Which of 11 crystals of three elements has a band gap of 5.0 eV, to within 0.2 eV? To answer this, the band gap is calculated for individual candidates in turn, using HSE06 in VASP. Prior to these calculations, all structures were relaxed with PBEsol. For all candidates, the mean atomic mass is available in advance, as given in the following table.

```
candidate         structure  mean atomic mass (u)
Rb2PdCl4             P4/mmm                  59.9
BeSe4S                  I-4                  59.5
InAsS2                P-6m2                  63.5
BaTaO3     cubic perovskite                  73.3
CdHg2S3                P3m1                 101.6
BaRuO3     cubic perovskite                  57.3
LaAuPb               P6_3mc                 181.0
WMoO6                P2_1/m                  47.0
LiCdAs         half-Heusler                  64.8
HfTiO4               I4_1/a                  48.4
SiGeO4               I4_1md                  27.5
```

Within crystals of three elements, earlier results show a smaller band gap for most of those with a higher mean atomic mass. This serves as a guide in choosing among the candidates. Starting with InAsS2, the calculation yields a band gap of 0.0 eV. The result lies below the target, so SiGeO4 is taken next because of its lower mean atomic mass of 27.5 u. It gives 5.1 eV. This crystal matches the target of 5.0 eV within the tolerance. The search ends after two runs.